The task is to pick, from 12 films with (11-20) faces that contain gold, a crystal whose work function is 4.681 eV, give or take 0.020 eV. Each candidate is calculated in turn with PBEsol, using GPAW 26.7.0.

The table below lists the mean nearest-neighbour distance of each candidate, known from earlier calculations.

```
candidate          crystal structure                    film  mean nearest-neighbour distance (Å)
CuAu2Pd3(11-20)                    –  8 Å, Cu at the surface                                2.583
BaAu2(11-20)                  P6/mmm                   4.8 Å                                2.957
AgAu2Pd3(11-20)                    –  8 Å, Ag at the surface                                2.703
AuGe2SbTe5(11-20)               P3m1                   8.5 Å                                2.746
AuPdSn2(11-20)                 P-3m1                   6.2 Å                                2.685
CdAu(11-20)                  WC type                   6.1 Å                                2.689
CuAuSnBi(11-20)                 P3m1                   6.5 Å                                2.674
AlAgAu(11-20)                    R3m                   4.4 Å                                2.556
NiAuPdSn(11-20)                 P3m1                   8.0 Å                                2.503
ZnAu2Pd3(11-20)                    –  8 Å, Zn at the surface                                2.629
AlAuTe2(11-20)                   R3m                   6.7 Å                                2.607
MgTiAu2Ge2(11-20)                R3m                   8.6 Å                                2.619
```

Earlier results for films with (11-20) faces that contain gold show that those with a larger mean nearest-neighbour distance mostly have a smaller work function. We can use this to guide our choice among the candidates.

First we take BaAu2(11-20), for which the work function is 3.958 eV. Since the value is too low, a crystal with a smaller mean nearest-neighbour distance is chosen next. This is ZnAu2Pd3(11-20), with 2.629 Å, and it gives 4.695 eV. This time the result is 4.695 eV for ZnAu2Pd3(11-20), and that meets the target. In total we needed two runs.